A crystal with a chosen bulk modulus among crystals that contain lead

Among 16 crystals that contain lead, we search for a bulk modulus of 39 GPa, with a tolerance of 3 GPa. The bulk modulus is calculated for one candidate after another, with MACE-MPA-0 in MACE 0.3.16.

We already have the formation energy for each candidate from earlier calculations. Here they are.

\begin{tabular}{lrr}
\hline
candidate & structure & formation energy (eV/atom) \\
\hline
Pb6SeS5 & P-3m1 & -0.547 \\
NaPb3 & Cu3Au type & -0.117 \\
Sn9Pb3O16 & C222 & -1.362 \\
ZrHfPb2O6 & P4/mmm & -2.621 \\
La2AgAu4Pb & R-3m & -0.633 \\
HfTi2Pb3O9 & P4mm & -2.543 \\
GeSn3Pb4 & Cm & 0.194 \\
Y2SnPbO6 & R-3 & -2.528 \\
SnPb3Te3S & P4/mmm & -0.374 \\
GeSn2Pb2 & R3m & 0.168 \\
ZnCoCu4Pb2Se8 & Amm2 & -0.259 \\
ZnCu2PbTe4 & Aem2 & -0.187 \\
SiGe2PbO8 & C2 & -1.811 \\
Zr4Hf3Pb & Pmm2 & -0.022 \\
Ca3In3CdPb & R-3m & -0.247 \\
SrPbSe2 & R-3m & -1.310 \\
\hline
\end{tabular}

The choice was guided by earlier results for crystals that contain lead. In that group, those with a higher formation energy mostly have a lower bulk modulus.

The first candidate is Ca3In3CdPb. Its bulk modulus comes out as 29 GPa. Since the result is too low, we look for a lower formation energy. Pb6SeS5 has -0.547 eV/atom. Its result is 49 GPa. From the last two results, a straight line suggests a formation energy near -0.397 eV/atom. We take SnPb3Te3S, whose formation energy is -0.374 eV/atom. The result is 39 GPa. The value is close enough to 39 GPa. This crystal is the answer.